## Target density of Ba2SnPbO6 (P4/mmm): scan over biaxial strain in the (100) plane

The task was to find the biaxial strain in the (100) plane at which the density of Ba2SnPbO6 (P4/mmm) reached 7.955 g/cm³, within 0.020 g/cm³. This was answered with calculations using PET-MAD-S 1.6 in UPET 0.3.1. The available settings were -3, -2, -1 and 0 %, and no runs were made at other values.

At 0 %, the first calculation gave 7.715 g/cm³. The value at that point was too low. Since stretching a crystal usually lowers its density, the next run used −1 %, which gave 7.831 g/cm³.

A straight line through the last two runs reached the target at about −2.1 %. The nearest available setting was −2 %, which gave 7.943 g/cm³. This was within the tolerance, and the search ended there.